Here we look for a biaxial strain in the (11-20) plane that brings the band gap of Si3N4 (P31c) to 4.489 eV. The tolerance is 0.009 eV. The runs use PBEsol in VASP 6.6.1. Pick from -1.5, -1, -0.5 and 0 %. Those are the only settings we can run.

We start at −1.5 %. The result is 4.370 eV.

Since the first setting was at the end of the list and gave a value that is too low, the remaining settings all lie on one side. We take −0.5 %. The result is 4.487 eV.

Good, that is within the tolerance. No more runs are needed.